At which thickness of a film with (11-20) faces does the surface energy of Ti (hcp) reach 1.781 J/m², within 0.005 J/m²? Calculations with MACE-MPA-0 in MACE 0.3.16 answer this. Each candidate setting must come from this list: 4.3, 5.8, 7.2 and 8.7 Å.

We start at 4.3 Å and obtain 1.770 J/m². The search starts at an extreme setting, and the value there is too low. That leaves only one direction to go. Setting 5.8 Å comes next and yields 1.784 J/m². That is within the tolerance, so the search stops here.